### Finding a wanted effective electron mass among crystals of four elements

Among 8 crystals of four elements, one is sought whose effective electron mass equals 0.84 mₑ within 0.04 mₑ. Each candidate is calculated in turn with r2SCAN+D3(BJ) in the unnamed plane-wave code. The table below lists the band gap of each candidate, taken from earlier calculations.

| candidate | structure | band gap (eV) |
|---|---|---|
| Li6Si2SnF18 | P3 | 7.13 |
| CaCdC2O6 | R-3 | 4.32 |
| CaMgC2O6 | R-3 | 5.89 |
| Hf2Sn2SeS7 | P3m1 | 1.05 |
| Si2GeSn3N8 | Cm | 1.67 |
| Li6SiSn2F18 | P3 | 6.65 |
| SiH9C3Cl | P2_1/m | 6.47 |
| Zr2Sn2SeS7 | P3m1 | 1.02 |

Earlier results for crystals of four elements indicate that the band gap and the effective electron mass mostly rise together. Candidates with a larger band gap are therefore expected to have a larger effective electron mass.

The first calculation is made for CaMgC2O6 and yields 1.71 mₑ. This is too high, so the next candidate should have a smaller band gap: Si2GeSn3N8, with 1.67 eV. It gives 0.26 mₑ. Since the result is below the target, a crystal with a larger band gap is chosen next. This is CaCdC2O6, whose band gap is 4.32 eV, and its result is 0.82 mₑ. Since this result is within the tolerance of the target value, the search among the candidates is complete.